Finding the pressure that gives a target band gap for Rb2MnTe2 (Ibam)

Calculations with PBE in CP2K were used to find the pressure at which the band gap of Rb2MnTe2 (Ibam) is 0.59 eV, within 0.06 eV. The structures had been relaxed with PBEsol beforehand. Only 0, 2, 4 and 8 GPa can be run, and nothing in between.

A first run at 2 GPa yields 0.84 eV.

Too high. With a single point the direction is unknown, so a second run at 8 GPa: 0.42 eV.

The last two runs, joined by a straight line, reach the target at roughly 5.6 GPa. At 4 GPa, the nearest possible setting, the result is 0.71 eV.

The search ends without a setting inside the tolerance. 0.59 eV lies between the results of the neighbouring settings 4 GPa and 8 GPa. Of the two, 4 GPa is closer, with 0.71 eV. Drawing a straight line between both results gives about 5.7 GPa at the target.

Below is the complete record of runs, in chronological order.

```
pressure (GPa)  band gap (eV)
2                        0.84
8                        0.42
4                        0.71
```